At which pressure does the lattice parameter c of ZnHgS2 (P3m1) equal 32.338 Å, within 0.030 Å? LDA calculations in VASP are used to answer this. Runs are available at 0, 2, 4, 6 and 8 GPa and at no intermediate or further settings.

The run at 2 GPa is the first and gives 32.496 Å. So far the result is too high. From physics, pressure usually shortens the lattice parameters. Accordingly, 6 GPa was run next, and it gave 32.243 Å. The straight line through the two most recent results crosses the target at about 4.5 GPa. At 4 GPa, the nearest setting available, the result is 32.355 Å. This is sufficiently close to the target of 32.338 Å, so the search ends after three runs.